Locating a target elastic constant C44 among crystals that contain niobium

Calculations with SevenNet-0 in SevenNet 0.13.0, made for one candidate at a time, are to find which of 11 crystals that contain niobium has an elastic constant C44 of 39 GPa, within 7 GPa. From earlier calculations, the volumes per atom of the candidates are as follows.

```
candidate   structure  volume per atom (Å³)
Zr3NbO8          R-3m                  11.2
Ti4NbN5          R-3m                   9.9
Nb2WCN2          P3m1                  11.1
NbCo10Mo          R-3                  11.7
Ba2NbInO6      P4/mmm                  15.0
HfNbIn2Si2      P-3m1                  19.0
Nb2S5          I4/mmm                  34.5
Hf4NbC5          R-3m                  12.3
NbAlMoC         P-6m2                  14.2
HfTa2NbMo4     P4/mmm                  17.3
Sr2TiNbS6      P4/mmm                  21.9
```

For crystals that contain niobium, previous results indicate that the elastic constant C44 is mostly lower where the volume per atom is larger. The search uses this to select candidates.

The search starts with HfNbIn2Si2, which gives 5 GPa. This is too low, so a crystal with a smaller volume per atom comes next: Ba2NbInO6, with a volume per atom of 15.0 Å³. It gives 65 GPa. A linear estimate from the last two results places the target near a volume per atom of 16.7 Å³. The closest remaining candidate is HfTa2NbMo4, at 17.3 Å³, which yields 23 GPa. Taken together, the results and the rule that guided the search place the wanted crystal at a volume per atom between 15.0 Å³ and 17.3 Å³. None of the candidates not yet computed falls in this interval, so the search ends without a match. The closest result is that of HfTa2NbMo4, at 23 GPa.